The question addressed is which share of Mg replaced by Zn gives Mg2Si (antifluorite) a mean nearest-neighbour distance of 2.6113 Å to within 0.0100 Å. The answer comes from a series of r2SCAN+D4 calculations in VASP 6.6.1. The available settings are 0, 25, 50, 87.5 and 100 %, and runs at any other setting are not possible.

The initial run is made at 25 % and returns 2.6812 Å. As the result is too high and the direction of change is not yet known, the workflow tries 0 % next and obtains 2.7313 Å. Drawing a straight line through the two most recent results puts the target near 60 %, so the next run uses the closest available setting, 50 %, and obtains 2.6118 Å. The result is within the tolerance, so the workflow accepts it and stops the search.